The question is at what biaxial strain in the (0001) plane the volume per atom of V2CO (R-3m) reaches 9.2 Å³, to within 0.1 Å³. It is answered by calculations with PBE in CP2K 2026.2. We can run at -1, 0, +1 and +2 % and at no other settings.

First run at 0 %: 9.4 Å³.

Current result too high. Physically, stretching a crystal usually gives it more volume. That points towards -1 %, which returns 9.2 Å³.

That is near enough to 9.2 Å³. Search finished after two runs.